**ScCuS2 (P3m1): finding the strain along [0001] under uniaxial stress for a given mean nearest-neighbour distance**

Question: at which strain along [0001] under uniaxial stress does the mean nearest-neighbour distance of ScCuS2 (P3m1) reach 2.347 Å, within 0.001 Å? Calculations with rev-vdW-DF2 in CP2K 2026.2 answer it. Runs can be made only at -0.8, 0, +0.8 and +1.6 %. Settings in between cannot be run.

First run: 0 %, giving 2.351 Å.

Because stretching a crystal usually moves its atoms apart and the current value is too high, the next setting to try is −0.8 %. This yields 2.345 Å.

No setting reaches 2.347 Å within the tolerance. The two neighbouring settings −0.8 % and 0 % give results on either side of it. Of these, −0.8 % is closer, with 2.345 Å. Drawing a straight line between the results gives roughly −0.53 %.